**Target mean nearest-neighbour distance of Al2B3P2N3 (Cm): search over pressure**

The mean nearest-neighbour distance of Al2B3P2N3 (Cm) is to reach 1.691 Å, within 0.002 Å, by choice of the pressure. Runs use r2SCAN in the unnamed code. No settings other than 0, 5, 10, 15 and 20 GPa are available for runs.

At 20 GPa the result is 1.671 Å. The value so far is too low. Since pressure usually brings the atoms closer together, the next run uses 10 GPa, which gives 1.691 Å. This meets the target within the tolerance. The search ends after two runs.